Using UPET with PET-OMAD-S, we screen 10 crystals of space group P2_13 one by one for a density of 3.26 g/cm³ within 0.20 g/cm³.

The mean atomic mass, already known, is listed for each candidate:

| candidate | mean atomic mass (u) |
|---|---|
| AlCu | 45.3 |
| NiSbS | 70.8 |
| PdGe | 89.5 |
| PdTeSe | 104.3 |
| In2AsP | 83.9 |
| BaPtGe | 135.0 |
| Al2AsP | 40.0 |
| Ga2AsP | 61.3 |
| GaPd | 88.1 |
| NiAsSe | 70.9 |

For crystals of space group P2_13, earlier results link a higher mean atomic mass mostly to a higher density. This guides the selection.

PdGe is tried first, with a density of 9.73 g/cm³. This is too high, so a crystal with a lower mean atomic mass follows: Al2AsP (40.0 u), giving 3.36 g/cm³. With this result, the crystal matching 3.26 g/cm³ is found.